I searched 9 crystals of three elements for a band gap of 1.6 eV, allowing 0.1 eV either way, calculating one candidate at a time with r2SCAN+D3(BJ)-ATM in the unnamed plane-wave code.

Here are the candidates with their mean nearest-neighbour distance, as found in earlier calculations:

| candidate | mean nearest-neighbour distance (Å) |
|---|---|
| SnSiO4 (P-42_1m) | 1.8268 |
| ZnSn3O4 (Pmm2) | 2.0968 |
| LiAlO2 (R-3m) | 1.9509 |
| In2SeS (P-3m1) | 2.5839 |
| Hg4TeSe3 (P-43m) | 2.6959 |
| Zn3CdO4 (P3m1) | 1.9811 |
| Nb2Br3Cl5 (P1) | 2.4367 |
| Ga2SbP (R3m) | 2.4288 |
| KNbO3 (R3m) | 2.0661 |

Among crystals of three elements, the earlier calculations mostly pair a larger mean nearest-neighbour distance with a smaller band gap. I applied this rule only to crystals of three elements when choosing the next candidate.

For the first candidate, ZnSn3O4, I obtained 0.7 eV.

The result was below the target, so the next run was LiAlO2, with its smaller mean nearest-neighbour distance of 1.9509 Å. It gave 7.6 eV.

From a linear estimate through the last two results, the target lies near a mean nearest-neighbour distance of 2.0778 Å. The closest remaining candidate is KNbO3, at 2.0661 Å. It gave 2.7 eV.

After three runs, I stopped the search without a match. Judging from the results so far and the rule that guided the search, the wanted crystal should have a mean nearest-neighbour distance between 2.0661 Å and 2.0968 Å, but none of the untried candidates lies in that range. The closest result was that of ZnSn3O4, at 0.7 eV.